For Ti2N (I4_1/amd), we look for the biaxial strain in the (100) plane at which the density equals 4.984 g/cm³ to within 0.010 g/cm³. Each run uses PET-MAD-S 1.6 in UPET 0.3.1. The available runs cover -2, -1, 0, +1 and +2 % and no other settings.

We start at 0 % and obtain 4.834 g/cm³. Setting -1 % is tried next and gives 4.906 g/cm³. The choice follows from the last result being too low, since stretching a crystal usually lowers its density. Drawing a straight line through the last two points gives about -2.1 %. The nearest setting we can use, -2 %, yields 4.979 g/cm³. This is within the tolerance, so the search stops here.